The question is at which biaxial strain in the (0001) plane the volume per atom of NbWSiC (R3m) reaches 13.956 Å³, within 0.020 Å³. It is answered by r2SCAN calculations in GPAW. No settings other than 0, +1.2, +2.4 and +3.6 % are accessible for the runs.

The first run is made at 0 %, and 13.617 Å³ is obtained. Because stretching a crystal usually gives it more volume, a value that is too low indicates on which side the next setting should lie. The setting +2.4 % was taken and yielded 13.835 Å³.

A straight line through the last two runs reaches the target at about +3.7 %. The nearest available setting, +3.6 %, gives 13.963 Å³. With this, the target of 13.956 Å³ is met within the tolerance, and the search is ended.